To establish the pressure at which the mean nearest-neighbour distance of Si3Ge5 (P3m1) equaled 2.4141 Å to within 0.0010 Å, a series of MACE-MPA-0 calculations was run in MACE. Only the settings 0, 0.5, 1, 1.5 and 2 GPa were available for the calculations.

The first run, at 0 GPa, gave 2.4190 Å. It is known that pressure usually brings the atoms closer together. As the current value was too high, 1 GPa was tried next and yielded 2.4089 Å. A linear estimate from the last two runs placed the target near 0.49 GPa. The run at 0.5 GPa, the closest available setting, yielded 2.4139 Å. This met the target of 2.4141 Å within the tolerance, completing the search after three runs.

The runs were performed in the sequence given in the following table.

```
pressure (GPa)  mean nearest-neighbour distance (Å)
0                                            2.4190
1                                            2.4089
0.5                                          2.4139
```